Using PBE in SIESTA, I calculate the Debye temperature of 14 crystals that contain aluminium one at a time until one reaches 462 K within 20 K. I list below the known mean nearest-neighbour distance of the candidates, as obtained in earlier calculations.

| candidate | structure | mean nearest-neighbour distance (Å) |
|---|---|---|
| Sc3AlC | Pm-3m | 2.44 |
| NbAlO4 | I4_1/a | 1.84 |
| GaAlP2 | P-4m2 | 2.39 |
| Mg3Al | Cu3Au type | 3.11 |
| La3AlC | Pm-3m | 2.83 |
| ZnAlAu | half-Heusler | 2.63 |
| AlRu | CsCl type | 2.60 |
| Al2SbAs | P-4m2 | 2.57 |
| Al2GaAs3 | I-4m2 | 2.50 |
| AlAu3 | Cu3Au type | 2.90 |
| AlP | zinc blende | 2.40 |
| ZrAlCu2 | Heusler | 2.70 |
| Al3SbAs2 | P3m1 | 2.52 |
| HgAl2Se4 | spinel | 2.61 |

The choice follows what earlier results show for crystals that contain aluminium, namely that the Debye temperature tends to fall as the mean nearest-neighbour distance rises.

The first candidate is HgAl2Se4, with a Debye temperature of 228 K. The result is below the target. Next is GaAlP2, with a smaller mean nearest-neighbour distance of 2.39 Å, which gives 468 K. This crystal meets the target, and I end the search.